A search over crystals of space group P-4m2 for a chosen Debye temperature

We search 11 crystals of space group P-4m2 for a Debye temperature of 446.9 K, allowing a deviation of 10.0 K. The calculations, one candidate at a time, use PBE in the unnamed plane-wave code. The mean atomic mass of every candidate is known in advance and is given in the following table.

| candidate | mean atomic mass (u) |
|---|---|
| GaInSb2 | 107.02 |
| MgMnSe2 | 59.30 |
| Ga3AlAs4 | 66.98 |
| MgMnTe2 | 83.61 |
| ZnHgTeS | 106.41 |
| Al2AsP | 39.96 |
| MgMnS2 | 35.84 |
| GaAlP2 | 39.66 |
| Al2SbAs | 62.66 |
| InBAsP | 57.88 |
| TaSiC2 | 58.26 |

We can guide the search with a trend seen in earlier results for crystals of space group P-4m2: where the mean atomic mass is higher, the Debye temperature is mostly lower. The calculation for GaAlP2, our first candidate, yields 472.4 K. The result lies above the target. Following the rule of thumb, we pick a crystal whose mean atomic mass is higher, namely InBAsP (57.88 u), and obtain 351.8 K. From the last two results, a linear estimate gives a mean atomic mass of roughly 43.51 u. Among the candidates left, Al2AsP is nearest with 39.96 u. The result is 447.8 K. With this result the search is over, because this crystal is the one being sought.